## Crystals of space group Ccce screened by density of states near the Fermi level

The question was which of 9 crystals of space group Ccce had a density of states near the Fermi level of 0.503 states/eV per atom, within 0.007 states/eV per atom. It was answered by PBEsol calculations in VASP, one candidate after another.

Values of the volume per atom were available from earlier calculations for all candidates. They are collected in the table below.

```
candidate  volume per atom (Å³)
PdSn4                     23.56
PtSi4                     15.11
NiSn4                     22.22
PtSb4                     24.70
Al4Cu                     16.55
AuPb4                     28.23
In4Au                     24.22
CuSn4                     23.34
Cd4Pt                     23.21
```

Among crystals of space group Ccce, a larger volume per atom mostly went with a higher density of states near the Fermi level in earlier results, and the search made use of this. The search began with In4Au, whose density of states near the Fermi level came out as 0.376 states/eV per atom. To raise the value, a larger volume per atom was needed. AuPb4, with a volume per atom of 28.23 Å³, came next and gave 0.500 states/eV per atom. This crystal met the target of 0.503 states/eV per atom and was therefore the one sought.